## Selecting one of the crystals of two elements by Debye temperature

Among 8 crystals of two elements, one is sought whose Debye temperature equals 467.45 K to within 30.00 K. Calculations with PW91 in VASP 6.6.1 are made for a single candidate at a time.

Earlier calculations give the following values of volume per atom for the candidates.

```
candidate    structure  volume per atom (Å³)
SiC          NiAs type                  8.51
Ni3Ge       Cu3Au type                 11.49
SiGe5            P-3m1                 23.45
GaAs          wurtzite                 23.69
FePt3       Cu3Au type                 15.03
GaRu         CsCl type                 13.94
SiC        zinc blende                 10.51
NaBi            P4/mmm                 29.20
```

Previous results show a tendency, within crystals of two elements, for a larger volume per atom to go with a lower Debye temperature. This informs the order in which candidates are examined. The first candidate is SiC (NiAs type), whose Debye temperature comes out at 1016.56 K. This is too high, so a crystal with a larger volume per atom comes next: SiGe5, whose volume per atom is 23.45 Å³. It gives 360.32 K. Since the result is below the target, FePt3 is chosen next for its smaller volume per atom of 15.03 Å³. Its result is 281.65 K. FePt3 does not follow the expected trend: its result is further from the target. The volume per atom alone is therefore not a reliable guide, and the search carries on. With the value below the target, a candidate with a smaller volume per atom is needed, and Ni3Ge (11.49 Å³) gives 447.39 K. This meets the target of 467.45 K to within tolerance, and the search among the crystals ends.